Target: a density of 5.43 g/cm³ for TiPb2S6 (P-3m1), within 0.01 g/cm³. Setting: biaxial strain in the (0001) plane. Method: PBE+D3(BJ) in VASP. Calculations are available only at -1.5, -0.75, 0, +0.75 and +1.5 %.

The first run, at 0 %, gives 5.50 g/cm³. The current result is too high. It is known that stretching a crystal usually lowers its density. The search therefore moves to +1.5 %, which gives 5.43 g/cm³. The target is reached within the tolerance. In total, two runs were made.